The task is to find the biaxial strain in the (001) plane at which Sr2NbAlO6 (P4/mmm) has a volume per atom of 12.25 Å³, to within 0.03 Å³. I use CHGNet 0.3.0+D3(BJ) in the chgnet package for the runs. The workflow only runs at a fixed set of settings, so I can choose among -1.6, -0.8, 0, +0.8 and +1.6 % and no other values.

The first run, at +1.6 %, gives 12.52 Å³. The value so far is too high. Since stretching a crystal usually gives it more volume, I moved to 0 %, which gave 12.26 Å³. The value is within the tolerance, which completes the search in two runs.